## Locating the biaxial strain in the (0001) plane at which AlGa2InO6 (R3) attains a target mean nearest-neighbour distance

The question addressed is which biaxial strain in the (0001) plane brings the mean nearest-neighbour distance of AlGa2InO6 (R3) to 1.943 Å, within 0.001 Å. Answers are obtained from PBE calculations carried out in VASP. Calculations are available only at the following settings: -1.5, -1, -0.5 and 0 %.

A first calculation is made at 0 % and returns 1.953 Å. So far the value is too high. It is known that stretching a crystal usually moves its atoms apart. The search therefore moves to -0.5 %, and the result is 1.948 Å. A straight line through the last two results reaches the target at about -1.00 %. The nearest available setting, -1 %, gives 1.943 Å. This value satisfies the tolerance, and the search therefore ends.